## Share of Se replaced by S as a route to a target lattice parameter b in NbMoSe4 (single layer)

Which share of Se replaced by S gives NbMoSe4 (single layer) a lattice parameter b of 5.744 Å, within 0.010 Å, is determined here by calculations with optB88-vdW in CP2K. Runs could be performed at 0, 25, 50, 75 and 100 % and at no other settings.

The search begins at 50 %, which gives 5.795 Å. Since the value is too high and a single run gives no direction, a second one follows at 75 %, yielding 5.746 Å. Since this is within the tolerance of the target value, the search was complete after two runs.